# Setting the transverse strain of AlBP2 (R3m) by adjusting the strain along [11-20] under uniaxial stress

Aim: find the strain along [11-20] under uniaxial stress at which AlBP2 (R3m) has a transverse strain of 0.189 %, within 0.040 %, using PET-OMat-S in UPET 0.3.1. We can run at -2, -1, +1 and +2 % only.

The search starts at −2 %, which gives 0.355 %. The value so far is too high. Since a crystal that is stretched in one direction usually shrinks across it, the next run uses +1 %, which gives −0.206 %.

From the last two runs, a straight line points to about −1.1 %. Running at the nearest setting, −1 %, gives 0.173 %. That is close enough to the target of 0.189 %, and the search stops after three runs.